## NbCu3Se4 (P-43m): which biaxial strain in the (001) plane gave the density we were after

The question was at which biaxial strain in the (001) plane the density of NbCu3Se4 (P-43m) would reach 6.05 g/cm³, within 0.02 g/cm³, and we answered it with MS2 calculations in GPAW. Only the settings -4.5, -3, -1.5 and 0 % are admissible for the calculations.

Our first try was at 0 %, which came out at 5.62 g/cm³. Since stretching a crystal usually lowers its density, and our value was too low, we went to -1.5 % next. It came out at 5.76 g/cm³. The linear estimate from the last two runs put the target at about -4.6 %, so we went to -4.5 %, the nearest available setting. That gave 6.04 g/cm³. That landed within the tolerance, which ended the search.